The question here is which of 9 crystals that contain boron has a formation energy of −0.281 eV/atom, within 0.020 eV/atom. The formation energy is calculated with rSCAN in VASP, for one candidate at a time.

For each of the candidates, the mean nearest-neighbour distance has been determined in previous calculations. The values are as follows.

```
candidate       mean nearest-neighbour distance (Å)
GaBP2 (P-4m2)                                 2.111
InB3P4 (P-43m)                                2.099
AlBSbAs (R3m)                                 2.330
HfB12 (Fm-3m)                                 1.751
YB12 (Fm-3m)                                  1.797
ZrB12 (Fm-3m)                                 1.759
AlBN2 (Cm)                                    1.660
B2SbAs (P-4m2)                                2.148
InB3N4 (P-43m)                                1.708
```

Earlier results for crystals that contain boron show that those with a larger mean nearest-neighbour distance mostly have a higher formation energy as well, and this guides the choice among the candidates.

The search starts with B2SbAs, and the result is 0.179 eV/atom. To bring the result down, a crystal with a smaller mean nearest-neighbour distance is chosen, namely YB12 at 1.797 Å, and it yields −0.269 eV/atom. With this value inside the tolerance, the crystal in question has been found.